Locating the strain along [1-100] under uniaxial stress at which Al2O3 (R-3c) reaches the wanted minimum direct gap

Task for Al2O3 (R-3c): tune the strain along [1-100] under uniaxial stress until the minimum direct gap hits 5.861 eV, within 0.020 eV. All runs use AM05 in SIESTA 5.4.2. We take structures that were relaxed beforehand with r2SCAN, not with the method of these calculations. We can run the calculations only at -1.5, 0, +1.5 and +3 %.

Starting point +1.5 %. Result: 6.026 eV. Too high so far, and the direction is unclear from a single run. We add a run at -1.5 %: 6.249 eV. From the last two runs a straight line gives roughly +3.7 %. We take +3 % as the nearest setting. Result: 5.848 eV. This meets the target of 5.861 eV, so no further runs are needed.